I search 11 crystals that contain iridium for a formation energy of -1.838 eV/atom ± 0.060 eV/atom, calculating one candidate after another with PBE in CP2K. I start from the mean nearest-neighbour distances of the candidates, which earlier calculations provide:

```json
[
  {"candidate": "Sr2IrS2O2", "structure": "I4/mmm", "mean nearest-neighbour distance (Å)": 2.384},
  {"candidate": "Ti3IrSi4", "structure": "Pm", "mean nearest-neighbour distance (Å)": 2.488},
  {"candidate": "CoIrRuSi6", "structure": "Imm2", "mean nearest-neighbour distance (Å)": 2.329},
  {"candidate": "Co2Ni4PtIrSi8", "structure": "Pm", "mean nearest-neighbour distance (Å)": 2.316},
  {"candidate": "Al3Ir", "structure": "P-6m2", "mean nearest-neighbour distance (Å)": 2.642},
  {"candidate": "TiIrO4", "structure": "Cmmm", "mean nearest-neighbour distance (Å)": 1.988},
  {"candidate": "Pd2PtIrSi4", "structure": "Pm", "mean nearest-neighbour distance (Å)": 2.425},
  {"candidate": "Al5Cu4Ir3", "structure": "Cmm2", "mean nearest-neighbour distance (Å)": 2.439},
  {"candidate": "CaIrO3", "structure": "Cmcm", "mean nearest-neighbour distance (Å)": 2.084},
  {"candidate": "TiIrSi2", "structure": "P4/mmm", "mean nearest-neighbour distance (Å)": 2.655},
  {"candidate": "IrWO6", "structure": "P4/mmm", "mean nearest-neighbour distance (Å)": 1.888}
]
```

Earlier results for crystals that contain iridium show that those with a larger mean nearest-neighbour distance mostly have a higher formation energy. I use this to guide the choice. The search begins with TiIrSi2, with a formation energy of -0.483 eV/atom. That is too high, so I turn to a crystal with a smaller mean nearest-neighbour distance: CaIrO3, at 2.084 Å. It gives -1.677 eV/atom. Fitting a straight line to the last two results gives a mean nearest-neighbour distance of about 2.007 Å. The nearest candidate left is TiIrO4, at 1.988 Å, which gives -1.869 eV/atom. At -1.869 eV/atom, TiIrO4 meets the target of -1.838 eV/atom, after three runs.